## Finding the biaxial strain in the (001) plane that gives TiSi2O6 (C222) the wanted in-plane stress

The question is at which biaxial strain in the (001) plane the in-plane stress of TiSi2O6 (C222) reaches 1.83 GPa, within 0.20 GPa. I answer it with rigid-ion Morse calculations in LAMMPS 22 Jul 2025. Runs are available only at -1.5, -0.75, +0.75 and +1.5 %.

A first calculation at +0.75 % yields 0.88 GPa.

The value so far is too low. Since more stretching needs more tensile stress, I moved to +1.5 %, which gave 1.74 GPa.

This is close enough to the target of 1.83 GPa, and the search ends after two runs.